Picking one of the crystals that contain copper by its mean nearest-neighbour distance

We search 11 crystals that contain copper for a mean nearest-neighbour distance of 2.47 Å, allowing 0.03 Å either way. One candidate at a time, the mean nearest-neighbour distance is calculated with MACE-MPA-0 in MACE 0.3.16.

Here is the mean atomic mass of each candidate, known before the search begins.

| candidate | structure | mean atomic mass (u) |
|---|---|---|
| Ba2YCu5S6 | C2/m | 62.4 |
| Al2CuAg | P3m1 | 56.3 |
| Cu2ZnSnS4 | Pmn2_1 | 54.9 |
| Cu3AuSn4 | C2/m | 107.8 |
| SrCu4PbO4 | I-4m2 | 61.3 |
| ZnCu2O3 | Pmmn | 40.1 |
| Ni4CuAgTe8 | F-43m | 101.9 |
| Mn2In8CuAg | P422 | 100.0 |
| Pr2CuO4 | I4/mmm | 58.5 |
| CuAu3 | Cmmm | 163.6 |
| ZnCu2PbSe4 | I-42m | 89.4 |

Earlier results show that, for crystals that contain copper, the mean nearest-neighbour distance is mostly larger where the mean atomic mass is higher. This is the rule we use to pick candidates. First up is ZnCu2O3. Its mean nearest-neighbour distance is 1.96 Å. We are too low, which points to a crystal with a higher mean atomic mass. With 100.0 u, Mn2In8CuAg fits, and it gives 2.82 Å. From a straight line through the previous two results, the target should sit at a mean atomic mass near 75.6 u. The best match left is Ba2YCu5S6, whose mean atomic mass is 62.4 u, and it gives 2.45 Å. After three runs, we have our answer: Ba2YCu5S6, with 2.45 Å.